### Finding the pressure that gives SrTe (rock salt) the wanted minimum direct gap

Question: at which pressure does SrTe (rock salt) reach a minimum direct gap of 2.69 eV, to within 0.01 eV? The answer comes from MS2 calculations run in VASP. The available runs cover 0, 0.5, 1 and 2 GPa, and nothing in between or beyond.

The first run, at 0.5 GPa, gives 2.77 eV.

This is too high. A single run can't tell us which way to move, so the next run is at 0 GPa, giving 2.80 eV.

The last two points, joined by a straight line, hit the target at about 1.83 GPa. At 2 GPa, the nearest setting on offer, the result is 2.69 eV.

It is within the tolerance, so the search is done after three runs.